# Crystals that contain nitrogen with a specified density

The task is to find, among 11 crystals that contain nitrogen, one with a density within 0.3 g/cm³ of 11.0 g/cm³. Each candidate requires a separate PBE calculation in VASP. Known mean atomic mass of the candidates:

| candidate | mean atomic mass (u) |
|---|---|
| Si4BN3 (P-43m) | 20.6 |
| Sr3N (I4/mmm) | 69.2 |
| MnN (Fd-3m) | 34.5 |
| W4N (P-4m2) | 149.9 |
| Hf2TaN4 (spinel) | 84.9 |
| SiN (I4mm) | 21.0 |
| B4As3N (Pmm2) | 35.3 |
| Al3B2N (P4/mmm) | 19.4 |
| Zr3TiN4 (Pm-3m) | 47.2 |
| YAuC2N2 (P-1) | 56.3 |
| ScGa3N2 (P3m1) | 47.0 |

The choice is guided by earlier results for crystals that contain nitrogen, in which a higher mean atomic mass was mostly accompanied by a higher density.

Starting with Sr3N, the calculated density is 3.8 g/cm³. The value is below the target, which calls for a higher mean atomic mass. W4N, at 149.9 u, gives 17.4 g/cm³. Too high. Next: Hf2TaN4, with a lower mean atomic mass (84.9 u). Result: 11.0 g/cm³. The tolerance is met, and this crystal is the one looked for. The search took three runs.